Picking a crystal by its minimum direct gap from crystals that contain scandium

Task: among 12 crystals that contain scandium, find one with a minimum direct gap of 1.942 eV ± 0.100 eV. Each candidate is calculated separately with PBEsol in VASP.

The candidates and their formation energies, as obtained in earlier calculations:

<table>
<tr><th>candidate</th><th>structure</th><th>formation energy (eV/atom)</th></tr>
<tr><td>LaSc5GaN7</td><td>Cm</td><td>-1.613</td></tr>
<tr><td>Sc3AlN4</td><td>Imm2</td><td>-1.742</td></tr>
<tr><td>ScAsO4</td><td>I4_1/amd</td><td>-2.330</td></tr>
<tr><td>Sc2TiO5</td><td>Cmc2_1</td><td>-3.483</td></tr>
<tr><td>Sc2AlGaSb4</td><td>P3m1</td><td>-0.180</td></tr>
<tr><td>Sc3GaIn2N6</td><td>C2/m</td><td>-0.974</td></tr>
<tr><td>LaMgScO4</td><td>I4mm</td><td>-3.071</td></tr>
<tr><td>ScAlBi2O6</td><td>R-3</td><td>-2.317</td></tr>
<tr><td>RbMg4ScAs4</td><td>P2/m</td><td>-0.667</td></tr>
<tr><td>YScAlN3</td><td>Cm</td><td>-1.612</td></tr>
<tr><td>YScN2</td><td>P-4m2</td><td>-1.627</td></tr>
<tr><td>Sc3Al5N8</td><td>Cm</td><td>-1.544</td></tr>
</table>

The formation energy serves as a guide here, since earlier results for crystals that contain scandium show that a higher formation energy mostly comes with a smaller minimum direct gap.

1. Starting with RbMg4ScAs4, the minimum direct gap comes out at 0.519 eV.
2. Below the target. Next is YScN2, whose formation energy is lower at -1.627 eV/atom, with a result of 1.929 eV.

This crystal matches the target value 1.942 eV, so the search stops after two runs.